**Selecting from crystals of space group P3m1 by effective hole mass**

The aim was to find, among 13 crystals of space group P3m1, a crystal with an effective hole mass of 0.486 mₑ within 0.030 mₑ. Calculations used PBEsol in Quantum ESPRESSO, one candidate after another. We took the structures from earlier relaxations with PBE.

Earlier calculations give the band gap of every candidate. These values are listed below.

| candidate | band gap (eV) |
|---|---|
| Al3AsP2 | 1.25 |
| Ga3As2P | 0.45 |
| MgZn2SeS2 | 1.57 |
| Be3Cd3Se5S | 0.83 |
| MgPbTeSe | 0.78 |
| ScInPN | 0.72 |
| MgZnSeS | 1.53 |
| LaScO3 | 3.44 |
| MgCd3Se2S2 | 0.85 |
| Al2GaBN4 | 3.33 |
| InBN2 | 0.74 |
| Sc2AlInN4 | 1.61 |
| Li3LaSeC | 1.61 |

Earlier results for crystals of space group P3m1 show that those with a larger band gap mostly have a larger effective hole mass. We used this to guide the choice.

We began with InBN2, which gives 0.341 mₑ. The result falls short of the target. MgCd3Se2S2, with its larger band gap of 0.85 eV, gives 0.327 mₑ. With MgCd3Se2S2, the value moved away from the target. The band gap is therefore not all that matters, and we continued the search. To raise the result, we chose Al3AsP2, whose band gap is larger (1.25 eV). This gives 0.297 mₑ. The result for Al3AsP2 runs against the expected trend. So the band gap does not fully determine the outcome. To raise the result, we chose Sc2AlInN4, whose band gap is larger (1.61 eV). This gives 0.598 mₑ. A linear estimate places the target near a band gap of 1.48 eV. The closest remaining candidate is MgZnSeS, with 1.53 eV, which gives 0.498 mₑ. Its value matches 0.486 mₑ within the tolerance, so this crystal is the one we looked for.